A search among crystals that contain tantalum for a given formation energy

The following question is considered: which of 9 crystals that contain tantalum has a formation energy of -0.17 eV/atom, within 0.03 eV/atom? The formation energy is obtained with r2SCAN in VASP 6.6.1, one candidate after another.

For each candidate, the mean nearest-neighbour distance has already been calculated. The values are given below.

```
candidate    structure  mean nearest-neighbour distance (Å)
Ti2Ta2NbVC6       Amm2                               2.1433
Hf2TaNbWC5          Cm                               2.2255
TaW2N3           P-6m2                               2.2024
Ti2TaNbV2N6         C2                               2.0858
TaAl2W3Mo2          C2                               2.5711
Ta10Si3Ge3        Fmm2                               2.5971
Ta3GeSn2          P3m1                               2.7015
Ta2W2CN3          Imm2                               2.1964
Ta3W2C5           C2/m                               2.1671
```

The choice is guided by a trend seen in earlier results for crystals that contain tantalum: among them, a larger mean nearest-neighbour distance mostly goes with a higher formation energy.

The calculation is first performed for Ti2TaNbV2N6, yielding a formation energy of -1.43 eV/atom. To raise the result, a crystal with a larger mean nearest-neighbour distance is required, and Ta3GeSn2, with 2.7015 Å, is selected. It gives 0.44 eV/atom. A straight line through the last two results places the target at a mean nearest-neighbour distance of about 2.5007 Å. Of the candidates left, TaAl2W3Mo2 comes nearest, with 2.5711 Å, and it gives -0.18 eV/atom. With this, the crystal that was sought has been found.